At which pressure does ZnS (wurtzite) have a band gap of 4.108 eV, within 0.060 eV? The calculations below, done with HSE06 in VASP, answer this. The geometries come from a prior relaxation with PBEsol. We can only run the calculations at 0, 4, 8 and 16 GPa.

Starting at 0 GPa gives 3.559 eV.

With the first run at the limit of the range giving a value that was too low, every remaining setting lies on one side of it. Next in line was 4 GPa, which gave 3.777 eV.

The last two runs give a linear estimate of about 10.1 GPa. The next run is at 8 GPa, the nearest setting, and gives 3.954 eV.

Still short of the target in the right direction. A run at 16 GPa, further on, gives 4.251 eV.

There is no setting that meets 4.108 eV within the tolerance. The results for the neighbouring settings 8 GPa and 16 GPa lie on either side of it, and neither is close enough. 16 GPa is the closer one, at 4.251 eV. Joining the two results with a straight line gives about 12.1 GPa for the target.